The electron affinity of InP (zinc blende) is to be brought to 4.21 eV, within 0.03 eV, by a suitable choice of thickness of a film with (110) faces. The calculations use PBEsol in VASP. Runs are possible at 4.2, 8.3, 12.5 and 16.6 Å, and not at any setting in between.

Starting at 12.5 Å, the calculation gives 4.12 eV. The value is too low, but one run alone does not show the direction. A run at 16.6 Å follows and gives 4.21 eV. The target, 4.21 eV, is reached within the tolerance, so the search ends.